A minimum direct gap of 1.39 eV, within 0.01 eV, was sought for HfPbSO2 (P4/mmm) by varying the pressure. All runs were performed with rev-vdW-DF2 in CP2K. Only the values 0, 5, 10 and 15 GPa can be sampled in the calculations.

At 0 GPa, the first calculation yielded 1.54 eV. With the first run placed at the end of the range and its value found to be too high, the settings on one side were excluded. The calculation at 10 GPa followed and gave 1.39 eV. With this, the target was reached to within the tolerance after two runs in total.